### Screening crystals of space group R3m by density

14 crystals of space group R3m are candidates. Target density: 4.43 g/cm³, within 0.09 g/cm³. Each is calculated in turn with AM05 in SIESTA. Known mean atomic mass of the candidates:

```
candidate    mean atomic mass (u)
GaAlAs2                     61.64
Ga2AsP                      61.34
VPO3                        25.98
Mg3Hg4Se5S2                 95.30
CsS3Cl                      52.91
SiSn                        73.40
MnCdSeS                     69.59
Cd2SeS                      83.96
ZnBeS2                      34.63
GeSnC12                     23.96
ZnCdSe2                     83.93
MgZn4Se2S3                  53.99
Zn2TeS                      72.60
AlInAs2                     72.91
```

For crystals of space group R3m, earlier results link a higher mean atomic mass mostly to a higher density, which guides the next choice.

Beginning with ZnBeS2, the result is 3.40 g/cm³. The value lies below the target, and a candidate with a higher mean atomic mass is taken: MgZn4Se2S3 (53.99 u), which gives 4.10 g/cm³. Linear estimate from the last two results: mean atomic mass about 63.12 u. Closest remaining is GaAlAs2, at 61.64 u, giving 4.40 g/cm³. This crystal lies within tolerance of the target, and the search is complete.